# Finding the strain along [010] under uniaxial stress that gives SnPbSe2 (Amm2) a chosen band gap

Here the task is to find the strain along [010] under uniaxial stress that brings the band gap of SnPbSe2 (Amm2) to 0.883 eV, with a tolerance of 0.002 eV. The runs are done with HSE06 in PySCF. I should add that the structures themselves were relaxed earlier with r2SCAN+rVV10, not with the method used for these values. For this question I work with the settings -1, 0, +1 and +2 % only, because those are the ones at which a run can be done.

The first run, at 0 %, gives 0.795 eV. So far the result is too low, but one point alone does not show the direction. At +2 % I obtain 0.882 eV. The result lies within the tolerance of the target, so I am done after two runs.